We look for the share of O replaced by N at which the lattice parameter c of YTaO4 (P2/c) reaches 5.3462 Å, within 0.0010 Å, and answer this with MACE-MPA-0 calculations in MACE 0.3.16. We restrict the search to 0, 3.12, 6.25 and 12.5 %, since the setup allows runs at these settings only.

The first run, at 3.12 %, gives 5.3534 Å. We are above the target, but one result cannot show the direction. A second run at 12.5 % gives 5.3338 Å. A straight line through the last two runs reaches the target at about 6.6 %. The nearest available setting is 6.25 %, and it gives 5.3469 Å. This lies within the tolerance, and the search closes after three runs.